This page records a search for the share of Se replaced by Te that brings the lattice parameter a of WMoSe4 (single layer) to 3.3781 Å (tolerance 0.0100 Å), using PBEsol as implemented in GPAW 26.7.0. The setting may take the values 0, 25, 50, 75 and 100 % and no others.

At 0 %, the initial calculation yields 3.2691 Å.

With the first run at the outermost setting and its value too low, only settings on the opposite side are left to consider. The next run, at 50 %, gives 3.3754 Å.

As this lies within the tolerance around the target value, 3.3781 Å, the search stops here after two runs.